Finding the thickness of a film with (010) faces that gives K2CuAs (Cmcm) a chosen mean nearest-neighbour distance

What thickness of a film with (010) faces brings the mean nearest-neighbour distance of K2CuAs (Cmcm) to 2.7417 Å? We accept anything within 0.0040 Å and find it with PBE calculations in VASP. Keep in mind that runs are possible only at 7.6, 11.4, 15.2 and 19.1 Å, and at no other setting.

Starting at 15.2 Å, we get 2.8065 Å. The result is too high, and we need a second point to know which way to move. At 19.1 Å we get 2.8272 Å.

The last step took us further from the target, so we switch sides and run at 11.4 Å. The result is 2.7965 Å. The last step helped but didn't go far enough. At 7.6 Å, further along, we get 2.7424 Å. This is close enough to 2.7417 Å, and we can stop after four runs.

To keep track, this is the full list of runs, in the order they were done.

| thickness (Å) | mean nearest-neighbour distance (Å) |
|---|---|
| 15.2 | 2.8065 |
| 19.1 | 2.8272 |
| 11.4 | 2.7965 |
| 7.6 | 2.7424 |